## Dependence of the mean nearest-neighbour distance of ZrTa2N3 (P-62m) on thickness of a film with (10-10) faces

Target: a mean nearest-neighbour distance of 2.056 Å for ZrTa2N3 (P-62m), to within 0.006 Å. Variable: thickness of a film with (10-10) faces. Calculations: PET-OMAD-S, UPET. Calculations are available only at 4.6, 9.2, 13.7 and 18.3 Å.

At 18.3 Å, the calculation yields 2.098 Å. The value from the first run, taken at the outermost setting, was too high. This left one side of the range open, and 9.2 Å was tried next, with the result 2.057 Å. This meets the target: at 9.2 Å, the value is 2.057 Å. The search took two runs.